Target: a uniaxial stress of 1.414 GPa for GaInN2 (R3m), within 0.300 GPa. The strain along [0001] under uniaxial stress is varied, and each run is calculated with PBEsol in VASP. Results can be obtained for -1, -0.5, +0.5 and +1 %, but not for intermediate or other settings.

We start at -0.5 % and obtain -1.391 GPa. The value so far is too low. Since more stretching needs more tensile stress, the next setting is +1 %, which gives 2.756 GPa. Fitting a straight line to the last two runs puts the target near +0.51 %. At +0.5 %, the nearest available setting, the result is 1.375 GPa. With the target of 1.414 GPa met within tolerance, no further run is needed. The search took three runs.

All runs so far, in chronological order:

<table>
<tr><th>strain (%)</th><th>uniaxial stress (GPa)</th></tr>
<tr><td>-0.5</td><td>-1.391</td></tr>
<tr><td>1</td><td>2.756</td></tr>
<tr><td>0.5</td><td>1.375</td></tr>
</table>